## Searching crystals of four elements for a crystal with a given effective electron mass

Our aim is a crystal with an effective electron mass of 1.607 mₑ, within 0.020 mₑ, among 15 crystals of four elements. We calculate candidates one after the other with WC in SIESTA.

The table shows the band gap of every candidate, taken from earlier calculations.

```
candidate,structure,band gap (eV)
NaAg2SbS4,I-42m,0.514
SrBiSbO6,P312,1.311
ZnCd2HgS4,Cm,1.020
Sr2ZrPbO6,Fm-3m,2.274
CaMgNF,I-4m2,0.698
LaAl2BiO6,R32,2.634
CaHfO2F2,R3m,4.535
HfZn2GeO6,R3,3.016
BaSr2Ti3O9,Cmmm,1.767
ScAlCu2O4,P-3m1,1.872
KNaGa2O4,P-1,2.898
MgZn2CdS4,P3m1,1.722
Mg3ZnCd2Te6,Cm,1.383
Zn4TeSe2S,Pmm2,0.935
Al4In2Sb3As3,Cm,0.313
```

Earlier results for crystals of four elements show that those with a larger band gap mostly have a larger effective electron mass, and this guides the choice. First we calculate Zn4TeSe2S and obtain 0.101 mₑ. The last value lies below the target, so the next candidate needs a larger band gap. We choose CaHfO2F2 (4.535 eV), which gives 1.610 mₑ. The result for CaHfO2F2, 1.610 mₑ, meets the target of 1.607 mₑ, so we stop here.